Our aim was to tune the shear strain between [100] and [010] until the band gap of B6P5N (Cm) came within 0.01 eV of 1.42 eV. All runs were done in VASP with r2SCAN. The calculations could be done at 0, +1.5, +3 and +4.5 % only.

At 0 %, the result is 1.45 eV. The value from the first run, at the extreme setting, was too high. With only one direction left to go, we moved on to +3 %. This run gave 1.31 eV. The target lies between the results at 0 % and +3 %, so we tried +1.5 %, which lies between them. It gives 1.42 eV. This is close enough to 1.42 eV, and we are done after three runs.